The question addressed is which of 12 crystals of space group C2 has a band gap of 4.38 eV, within 0.20 eV. The band gap is calculated one candidate at a time with TPSS in VASP 6.6.1. The crystal structures had been relaxed with r2SCAN before these calculations were made. The table below lists the known mean atomic mass of each candidate.

| candidate | mean atomic mass (u) |
|---|---|
| Sn4Se7S | 88.31 |
| Ge4Se7S | 72.95 |
| Zr4Se7S | 79.15 |
| TiSi2O6 | 22.23 |
| Hf3TaSiGe | 136.19 |
| Pd5Pt3Mo4 | 125.10 |
| Ta2AsPO10 | 44.84 |
| Al2Ga3Sb5 | 87.19 |
| Al3GaCd2Se8 | 71.95 |
| AlInCdTe2S2 | 81.93 |
| Si4Se7S | 58.10 |
| GeSeS | 61.22 |

Earlier results for crystals of space group C2 show that those with a higher mean atomic mass mostly have a smaller band gap. This trend is used to guide the choice of candidates.

1. A first calculation was made for GeSeS, giving 0.00 eV.
2. The value is too low. The search moves to a lower mean atomic mass. For TiSi2O6, with 22.23 u, the result is 4.40 eV.

The target of 4.38 eV is met by this crystal, so the search is ended here.